## Crystals of space group R3m: selection of a crystal with a given Young's modulus

A crystal with a Young's modulus of 47.1 GPa, within a tolerance of 9.0 GPa, is sought among 11 crystals of space group R3m. Calculations are performed one crystal at a time, with MACE-MPA-0 in MACE. The following values of mean nearest-neighbour distance were taken from earlier calculations on the candidates.

| candidate | mean nearest-neighbour distance (Å) |
|---|---|
| YScIn2N4 | 2.345 |
| HfTi4Cr2N7 | 2.110 |
| GaIn4P5 | 2.528 |
| In5As2P2N | 2.479 |
| Mg3Cd4O7 | 2.094 |
| B12SbP | 1.812 |
| Ni2CuRu | 2.517 |
| Zn6CuO7 | 1.996 |
| Ti7TaC4 | 2.104 |
| Mg4HgSe2S3 | 2.521 |
| In5Sb3AsP | 2.721 |

For crystals of space group R3m, earlier results indicate that the Young's modulus is mostly lower where the mean nearest-neighbour distance is larger. The candidates are chosen on this basis. The search begins with In5As2P2N, giving 64.4 GPa. Since the value was above the target, GaIn4P5 was tried next, with a larger mean nearest-neighbour distance of 2.528 Å. The result was 77.6 GPa. The value obtained for GaIn4P5 runs counter to the rule of thumb, indicating that the mean nearest-neighbour distance is not all that matters. The search is therefore continued. To bring the value down, the search moved to a larger mean nearest-neighbour distance: In5Sb3AsP, with 2.721 Å, gave 47.9 GPa. A suitable crystal has been found in In5Sb3AsP, with 47.9 GPa, after three runs in total.